Goal: a density of 7.608 g/cm³ for NbWSi4 (P2_1/m), within 0.020 g/cm³, by adjusting the biaxial strain in the (001) plane. Calculations: PBEsol, VASP. The only settings available for runs are -1.2, 0, +1.2 and +2.4 %.

At 0 % the result is 7.754 g/cm³. The result so far is too high. Since stretching a crystal usually lowers its density, I moved to +1.2 %, which gives 7.597 g/cm³. This meets the target of 7.608 g/cm³ within the tolerance, and I stopped after two runs.